Among 14 crystals of two elements, we search for a c-axis Drude plasma energy of 4.301 eV, with a tolerance of 0.300 eV. The c-axis Drude plasma energy is calculated for one candidate after another, with r2SCAN in VASP. The following table gives the volume per atom of every candidate, taken from earlier calculations.

```
candidate	volume per atom (Å³)
CuSn (NiAs type)	18.64
AlP2 (P6/mmm)	15.40
Cu2Pt (I4/mmm)	12.80
CsS2 (I4/mmm)	35.57
Ti2N (rutile)	12.33
TaP2 (P6/mmm)	14.62
PdRh (P4/mmm)	14.36
YSi2 (P6/mmm)	19.11
Al3W2 (I4/mmm)	15.31
TaB2 (P6/mmm)	9.14
Al2Re (P6_3/mmc)	16.31
AlNi (P4/mmm)	11.72
PdIr (P4/mmm)	14.53
PtRh (P4/mmm)	14.54
```

The choice was guided by earlier results for crystals of two elements. In that group, those with a larger volume per atom mostly have a lower c-axis Drude plasma energy.

The first candidate is PtRh. Its c-axis Drude plasma energy comes out as 9.287 eV. The result is above the target. The next candidate should have a larger volume per atom. We choose CsS2, at 35.57 Å³. It gives 3.281 eV. That value is too low. We move to a smaller volume per atom and take YSi2, whose volume per atom is 19.11 Å³. The result is 5.262 eV. After three runs, the search did not find the wanted crystal. Its volume per atom should lie between 19.11 Å³ and 35.57 Å³, given the search rule and the results so far. We have no untried candidate with a volume per atom in that range. Of the crystals we tried, YSi2 came closest, with 5.262 eV.